Finding the share of Pt replaced by Cu at which Cd2Pt (antifluorite) reaches a target mean nearest-neighbour distance

Finding the share of Pt replaced by Cu at which the mean nearest-neighbour distance of Cd2Pt (antifluorite) is 2.6933 Å, within 0.0030 Å, took several PET-OMAD-S calculations in UPET 0.3.1, which I describe below. I should add that I can only run the calculations at 0, 25, 50, 75 and 100 % and at nothing in between.

The first setting was 75 %, with a result of 2.6814 Å. It was too low, and without a second point I had no idea which way to go, so I ran 100 % as well, giving 2.6689 Å. On a straight line through the previous two points the target falls at about 51 %. Taking the nearest setting, 50 %, gave 2.6918 Å. Since this lies within the tolerance, the search was complete after three runs.